Runs with PBE in GPAW search for the share of Al replaced by Ga that brings the density of BaCaAl8 (Cmmm) to 3.2 g/cm³, within 0.1 g/cm³. The available settings are 0, 12.5, 50, 75 and 100 %, and nothing in between can be run.

At 75 %, the first result is 4.9 g/cm³. That is too high. One run cannot show which way to go, so a second one follows at 50 %. It gives 4.3 g/cm³. A straight line through the last two runs reaches the target near 4 %. The nearest available setting is 0 %, which gives 2.9 g/cm³. Drawing a straight line through the last two results puts the target at about 11 %. The run at 12.5 %, the nearest setting, gives 3.2 g/cm³. Here the search ends, since the result is within the tolerance.